We sought which of 11 crystals of two elements has a shear modulus of 117.02 GPa, within 5.00 GPa, calculating the shear modulus one candidate at a time with BLYP in SIESTA 5.4.2.

The following table collects the volumes per atom of the candidates, which are known from earlier calculations.

| candidate | structure | volume per atom (Å³) |
|---|---|---|
| NiSi | P2_13 | 12.177 |
| AlN | wurtzite | 10.953 |
| SrF2 | fluorite | 17.282 |
| CoRu | NiAs type | 13.059 |
| Si3N4 | P6_3/m | 10.964 |
| ScN | rock salt | 11.866 |
| WO3 | P6/mmm | 15.662 |
| WO3 | ReO3 type | 14.458 |
| Si3N4 | I-43d | 10.087 |
| AlN | rock salt | 8.773 |
| LiMg | CsCl type | 20.462 |

Earlier results for crystals of two elements show that those with a larger volume per atom mostly have a lower shear modulus. This guides the choice among the candidates.

Calculated first, AlN (wurtzite) has a shear modulus of 127.16 GPa. As the result is too high, Si3N4 (P6_3/m) was taken next because of its larger volume per atom, 10.964 Å³, and it gives 123.18 GPa. The value lies above the target, and the next candidate, ScN, has a larger volume per atom of 11.866 Å³. It yields 146.63 GPa. For ScN, the result moved away from the target rather than toward it, indicating that more than the volume per atom is at play. Being too high, this led us to a candidate with a larger volume per atom, namely WO3 (ReO3 type) (14.458 Å³), for which the calculation gives 119.41 GPa. This matches the target of 117.02 GPa within the tolerance, so this crystal is the one in question.